Task for Al5As3P2 (R3m): tune the biaxial strain in the (0001) plane until the in-plane stress hits −0.794 GPa, within 0.200 GPa. All runs use PBE in VASP. The setup allows runs at -1, -0.5, +0.5 and +1 % and at no other settings.

First run at −1 %: −1.723 GPa.

The current value is too low. Because more stretching needs more tensile stress, the search continues with −0.5 % and gets −0.859 GPa. The result falls within the tolerance, and the search ends.